## A worked search: density of states near the Fermi level across crystals that contain tungsten

Which of 9 crystals that contain tungsten has a density of states near the Fermi level of 0.87 states/eV per atom, to within 0.02 states/eV per atom? We calculate the density of states near the Fermi level for one candidate at a time, using PBE in the unnamed code.

Before we start, here is the mean atomic mass of each candidate, which is known in advance.

```
candidate  structure  mean atomic mass (u)
NiPtW2          C2/m                   155
Hf2V2WMo        C2/m                   123
NbCo3Rh3W      P-4m2                    95
AgW2            Cmmm                   159
TiCo3Rh3W      P-4m2                    90
TaWN2           Imm2                    98
WMoS6           P4mm                    59
Ti3WCN          Imm2                    59
VWO5            Amm2                    45
```

We can use earlier results for crystals that contain tungsten here: those with a higher mean atomic mass mostly have a higher density of states near the Fermi level, so this guides the choice.

1. First, WMoS6: the calculation gives 0.25 states/eV per atom.
2. Since the value is too low, we look for a higher mean atomic mass. NiPtW2 has 155 u, and its result is 0.88 states/eV per atom.

This lies within the tolerance, so we have found our crystal after two runs.